There are 11 crystals of space group R3m to choose from. We look for one with a minimum optical phonon frequency of 75.20 cm⁻¹, within 5.00 cm⁻¹. The minimum optical phonon frequency is calculated with LDA in the unnamed plane-wave code, one candidate at a time.

We already have the mean atomic mass of each candidate. The table shows these values.

<table>
<tr><th>candidate</th><th>mean atomic mass (u)</th></tr>
<tr><td>Zn2AsBr</td><td>71</td></tr>
<tr><td>KNbO3</td><td>36</td></tr>
<tr><td>TiTa3C3</td><td>90</td></tr>
<tr><td>ZrNbSiN</td><td>57</td></tr>
<tr><td>GaInSeS</td><td>74</td></tr>
<tr><td>ZrVSiN</td><td>46</td></tr>
<tr><td>In2SiS</td><td>72</td></tr>
<tr><td>In2CS</td><td>68</td></tr>
<tr><td>AlGaBiAs</td><td>95</td></tr>
<tr><td>NaYAsBr</td><td>67</td></tr>
<tr><td>ZrTaSiN</td><td>79</td></tr>
</table>

We know something about crystals of space group R3m from earlier results. When their mean atomic mass rises, their minimum optical phonon frequency mostly falls. So a candidate with a higher mean atomic mass likely has a lower minimum optical phonon frequency.

KNbO3 is calculated first. Its minimum optical phonon frequency is 160.31 cm⁻¹.

Too high. We move to a higher mean atomic mass and choose NaYAsBr (67 u). The result is 75.49 cm⁻¹.

The result is close enough to the target. This crystal is the answer.